**Target density of states near the Fermi level in crystals of space group P2/m**

Which of 8 crystals of space group P2/m has a density of states near the Fermi level of 0.654 states/eV per atom, within 0.010 states/eV per atom? We calculate the density of states near the Fermi level for one candidate at a time with LDA in GPAW 26.7.0 with local orbitals. The crystal structures were relaxed with r2SCAN+D3(BJ) before these calculations.

Each candidate's mean atomic mass is already known. It is listed below.

```
candidate   mean atomic mass (u)
NbAlAs2Cl2                 56.77
HfTiSe2S2                  74.74
NbAlAs2I2                  87.26
VSbS4                      50.16
NbPtTe4                   133.06
TaPtSe4                   115.32
NbAlAs2Br2                 71.59
TiPtTe4                   125.56
```

For crystals of space group P2/m, earlier results link the two properties. Those with a higher mean atomic mass mostly have a higher density of states near the Fermi level. The next candidate is chosen on this basis. First candidate: TaPtSe4. Result: 0.515 states/eV per atom. The result is below the target. Next is NbPtTe4, whose mean atomic mass is higher, at 133.06 u. It gives 0.661 states/eV per atom. This crystal is the match. The search took two runs.